Which strain along [001] under uniaxial stress gives SiO2 (C2/c) a band gap of 5.768 eV, within 0.006 eV? Runs with LDA in GPAW are used to find it. Geometries were taken from an r2SCAN relaxation done beforehand. Runs are available only at -1, 0, +1 and +2 %.

The first setting is 0 %. It gives 5.727 eV. The value falls short of the target. With only one run the direction is unclear. At +1 %, the second run gives 5.685 eV. The last two runs, joined by a straight line, point to about -1.0 %. The next run is at -1 %, the nearest setting. It gives 5.766 eV. The search finished after three runs. The last result is within the tolerance.